### Finding the biaxial strain in the (0001) plane that gives Al2PN (R3m) the minimum direct gap we want

We want the biaxial strain in the (0001) plane at which the minimum direct gap of Al2PN (R3m) reaches 0.217 eV, within 0.020 eV, and we find it with LAK calculations in VASP 6.6.1. The geometry comes from another method: we relax each crystal structure with PBE before computing anything else. The settings we can actually compute are -0.75, 0, +0.75 and +1.5 %, and that is the full list.

Our first try is at 0 %, and it comes out at 0.255 eV.

We're above the target, but with a single run we can't tell which direction helps. So we run at +0.75 % and get 0.320 eV.

We take a linear estimate through the last two runs: about −0.44 %. The nearest available setting, −0.75 %, gives 0.171 eV.

Here the search runs out of settings. 0.217 eV sits between what −0.75 % and 0 % give, and those two are neighbours, but each falls outside the tolerance. The best we have is 0 % at 0.255 eV. A straight line between their results crosses 0.217 eV near −0.34 %.